Objective: the share of Si replaced by Ru at which Si2N2O (Cmc2_1) has a lattice parameter c of 4.8968 Å, to within 0.0060 Å. Method: SevenNet-0 as implemented in SevenNet. Calculations are available only at the following settings: 0, 6.25, 12.5 and 25 %.

The first setting, 6.25 %, yields 4.9277 Å. This is above the target. A second run at 12.5 % establishes the direction and gives 4.9485 Å. The step went the wrong way. A run on the opposite side, at 0 %, gives 4.9001 Å. As this is within tolerance of the target value, no further runs are needed.